At which biaxial strain in the (010) plane does the mean nearest-neighbour distance of Ga3SeS2 (C2/m) reach 2.362 Å, within 0.001 Å? Calculations with PBE+D3(BJ) in the unnamed code answer this. Runs can only be done at -0.8, 0, +0.8 and +1.6 %. Nothing in between is available.

We start at 0 % and obtain 2.368 Å. The value so far is too high. Since stretching a crystal usually moves its atoms apart, the next run moves to -0.8 %, which gives 2.362 Å. This meets the tolerance, which ends the search after two runs.